Among 10 crystals that contain chlorine, one with a band gap of 1.581 eV, within 0.040 eV, was sought by calculating candidates in sequence with tblite and GFN1-xTB.

The volume per atom of each candidate is known from earlier calculations and is listed in the following table.

```
candidate    structure  volume per atom (Å³)
Ag3Br2Cl         P-3m1                23.954
AgCl         CsCl type                18.989
Cu6Br5Cl          P31m                23.873
AgCl       zinc blende                27.684
AgCl         rock salt                21.717
CuCl         rock salt                16.741
Cu2ICl          Pmc2_1                25.083
CuCl         CsCl type                15.654
Ag2BrCl         P4/mmm                23.519
Cu4Br3Cl         Pm-3m                19.091
```

Earlier results for crystals that contain chlorine show that those with a larger volume per atom mostly have a larger band gap, and I used this to guide the choice.

I began with Cu4Br3Cl, which gave 1.283 eV.

With the result too low, a larger volume per atom was called for, and Ag2BrCl (23.519 Å³) came next, giving 1.556 eV.

That places the crystal within the tolerance, and the search among the candidates ended there.